On the strain along a shortest lattice vector under uniaxial stress at which ZrHfSe4 (single layer) attains a prescribed film height

Calculations with VASP 6.6.1, using PBEsol, are employed to determine the strain along a shortest lattice vector under uniaxial stress at which the film height of ZrHfSe4 (single layer) equals 3.181 Å to within 0.004 Å. Calculations are, however, available only at -3, -1.5, 0, +1.5 and +3 %, so the answer must be drawn from these settings alone.

The first run, at +1.5 %, gives 3.133 Å. To learn how the value responds, a second calculation is carried out at +3 %, the first having come out too low. It yields 3.113 Å. Drawing a straight line through the two most recent results, one expects the target at roughly -2.1 %. At -1.5 %, the nearest available setting, the value is 3.173 Å. Continuing in the same direction to -3 %, one obtains 3.193 Å. Although the target of 3.181 Å is bracketed by the results for -3 % and -1.5 %, two neighbouring settings, it is not matched within the tolerance by either. The best available is -1.5 %, at 3.173 Å. A linear estimate places the target at about -2.1 %.